Out of 11 crystals of the Cu3Au type, we want the one with a Fermi velocity of 8.46 ×10⁵ m/s, within 0.30 ×10⁵ m/s. Candidates are calculated in turn with PBE, using SIESTA. The crystal structures were relaxed beforehand with PBEsol, a different method from the one used here.

For all candidates the mean atomic mass is known in advance:

| candidate | mean atomic mass (u) |
|---|---|
| Mn3Ge | 59.4 |
| Ni3Si | 51.0 |
| CuAu3 | 163.6 |
| FeCu3 | 61.6 |
| NiMo3 | 86.6 |
| Co3W | 90.2 |
| TiRh3 | 89.1 |
| In3Ni | 100.8 |
| AlNi3 | 50.8 |
| TiPd3 | 91.8 |
| Fe3Pt | 90.7 |

Earlier results for crystals of the Cu3Au type show that those with a higher mean atomic mass mostly have a higher Fermi velocity. We use this to choose the next candidate.

Starting with TiPd3, we get 2.53 ×10⁵ m/s. That is too low, so the next pick has a higher mean atomic mass: CuAu3, at 163.6 u. It gives 9.63 ×10⁵ m/s. Too high. We move to a lower mean atomic mass and take In3Ni, with 100.8 u, which gives 8.37 ×10⁵ m/s. That matches the target 8.46 ×10⁵ m/s within the tolerance, so this is the crystal we wanted.